**Search among crystals that contain germanium for a specified density of states near the Fermi level**

Calculations with vdW-DF-cx in SIESTA were performed for one candidate at a time, in order to identify among 11 crystals that contain germanium one whose density of states near the Fermi level is 0.643 states/eV per atom, within 0.010 states/eV per atom. Relaxation of the crystal structures had been carried out with r2SCAN before these calculations.

Each candidate's mean atomic mass, known beforehand, is shown below.

```
candidate           mean atomic mass (u)
SiGe2C (Cm)                           46
Ta3WSi2Ge2 (Pm)                      116
Ni3PdSiGe3 (Pm)                       66
TaPdGe (P4/nmm)                      120
Ti2SiGe (Immm)                        49
PdSiGe (P4/nmm)                       69
GeAs2Te2S2 (I-4m2)                    77
Ni3IrSiGe3 (Pm)                       77
In2GeTe2S2 (I-4m2)                    89
HfPdGe (P4/nmm)                      119
Zr3WSi2Ge2 (Pm)                       82
```

In the search, use was made of the tendency, seen in earlier results for crystals that contain germanium, of a higher mean atomic mass to go mostly with a higher density of states near the Fermi level. The search was begun with GeAs2Te2S2, for which 0.378 states/eV per atom was obtained. This result is too low, so a candidate with a higher mean atomic mass was taken next: Ta3WSi2Ge2, with a mean atomic mass of 116 u. It gave 0.446 states/eV per atom. A crystal with a higher mean atomic mass was needed after this low value, and TaPdGe, at 120 u, was calculated, giving 0.646 states/eV per atom. This crystal was therefore identified as the one sought, after three runs.